The question is at which biaxial strain in the (0001) plane the mean nearest-neighbour distance of AlGa2InSb4 (R3m) reaches 2.6889 Å, within 0.0020 Å. Calculations with PET-MAD-S 1.6 in UPET answer it. No runs can be made at settings other than -3, -1.5, 0, +1.5 and +3 %.

The first setting is +3 %. It yields 2.6963 Å. The last result was too high. It follows from physics that stretching a crystal usually moves its atoms apart. The search accordingly proceeds to 0 %. The run gives 2.6797 Å.

The last two results define a straight line. It meets the target near +1.7 %. The next run is at +1.5 %, the nearest available setting, and gives 2.6881 Å. This matches the target of 2.6889 Å closely enough. The search ends.